**Which of the crystals that contain silicon has the wanted Debye temperature**

We look among 15 crystals that contain silicon for one with a Debye temperature of 327 K, within 20 K. The Debye temperature is calculated with PET-OMat-S in UPET, one candidate after another. The table below gives the mean atomic mass of each candidate, which is known beforehand.

| candidate | mean atomic mass (u) |
|---|---|
| CoMoSiGe (Pmm2) | 63.90 |
| TiTaSiGe (Pmm2) | 82.38 |
| VW2Si6 (Immm) | 65.24 |
| ZrCo6SiGe5 (P6mm) | 64.31 |
| HfW2Si6 (C2/m) | 79.41 |
| Ti3V3Si2Ge (P-62m) | 47.25 |
| SiSn4 (R-3m) | 100.58 |
| PdPtSi (Amm2) | 109.86 |
| ZnSiO3 (R3c) | 28.29 |
| TaVMo8Si3Ge3 (C2) | 81.35 |
| HfSi4GeN8 (I-4) | 33.97 |
| Hf2Si3Ge (C2) | 85.64 |
| CdSiAs2 (R3m) | 72.58 |
| TiTaSi2Ge2 (F222) | 71.71 |
| TaSi2C3 (I-4m2) | 45.53 |

Earlier results for crystals that contain silicon show that those with a higher mean atomic mass mostly have a lower Debye temperature. We use this to guide the choice among the candidates. Our first calculation is for TaSi2C3, and the result is 503 K. We are above the target, so a crystal with a higher mean atomic mass comes next. For CdSiAs2, with 72.58 u, the value is 199 K. The linear estimate from the last two results is a mean atomic mass of about 61.19 u. Among the remaining crystals, CoMoSiGe, with 63.90 u, is nearest, and its value is 346 K. The result agrees with the target within the tolerance, so the search ends with this crystal.